**Finding the pressure that gives HgBr2 (Cmc2_1) its wanted density**

This search asks at which pressure HgBr2 (Cmc2_1) reaches a density of 7.41 g/cm³, within 0.08 g/cm³. Quantum ESPRESSO with rev-vdW-DF2 supplies the values. Only the settings 0, 1.5, 3 and 4.5 GPa are available for a run, and the search stays within them.

The search begins at 0 GPa, which gives 6.11 g/cm³. The current result is too low. Since pressure raises the density, the next run moves to 1.5 GPa, which gives 6.78 g/cm³. A linear estimate gives about 2.9 GPa. Since 3 GPa is the nearest available setting, we run it and get 7.38 g/cm³. The search ends here, since the result matches 7.41 g/cm³ within the tolerance.